Using SevenNet with SevenNet-l3i5, we calculate the density of 13 crystals of space group Ama2 one at a time, until one reaches 11.25 g/cm³ within 0.30 g/cm³. Below, every candidate appears with its known mean atomic mass.

```
candidate,mean atomic mass (u)
CdCu2SiTe4,97.2
Ga2SnO4,46.0
Ga2PbO4,58.7
Cu2HgSnTe4,119.6
AuBiO3,90.8
MgAg2SnS4,60.9
Mg6BiSbAs2,62.6
AuPd2Sn,132.1
Zn2SiGeAs4,66.4
ZnAg2SnS4,66.0
GaCuHg2S4,82.8
Ag2HgSnS4,82.9
ZnGeAs2,72.0
```

For crystals of space group Ama2, earlier results mostly pair a higher mean atomic mass with a higher density. Candidates are picked with this in mind. First up is MgAg2SnS4: 4.10 g/cm³. The value lies below the target. Next is Cu2HgSnTe4, whose mean atomic mass of 119.6 u is higher, and it gives 6.40 g/cm³. With the result too low, we turn to AuPd2Sn, which has a higher mean atomic mass (132.1 u). Result: 12.57 g/cm³. A mean atomic mass between 119.6 u and 132.1 u is what the results so far and the search rule ask for. None of the untried candidates has one, so the search closes without a hit. The nearest value was 12.57 g/cm³, for AuPd2Sn.